The aim of this numerical experiment is to find the biaxial strain in the (001) plane at which the band gap of MgGeN2 (Pna2_1) reaches 3.142 eV, within 0.006 eV, using LDA calculations in VASP. Within the present set of calculations, the setting can take only the values -3, -2, -1 and 0 %, and values in between are not accessible.

The first run, at 0 %, gives 2.970 eV. With the first run placed at the outermost setting and its result below the target, every remaining candidate lies on one side. The next step is -1 %, and it gives 3.111 eV. The last step went in the right direction but not far enough, so we continue further to -2 %, which gives 3.144 eV. That is close enough to the target, so the search stops at this point, having taken three runs. If the runs are interpolated, the setting at which the value is exactly 3.142 eV comes to about -1.94 %.